At which biaxial strain in the (110) plane does the density of Al4SbAs2P (I-4) come to 3.45 g/cm³, within 0.01 g/cm³? This is determined here by calculations with MACE-MPA-0, carried out in MACE 0.3.16. Only the settings 0, +0.8, +1.6 and +2.4 % were available for the runs.

Starting from 0 %, the first result is 3.56 g/cm³. At this point the result is too high. It is known that stretching a crystal usually lowers its density. This points the search toward +1.6 %, where the value is 3.49 g/cm³.

A linear estimate from the last two results places the target near +2.51 %, so the next run is at +2.4 %, the closest available setting. It yields 3.45 g/cm³. The result lies within the tolerance, and the search is complete after three runs.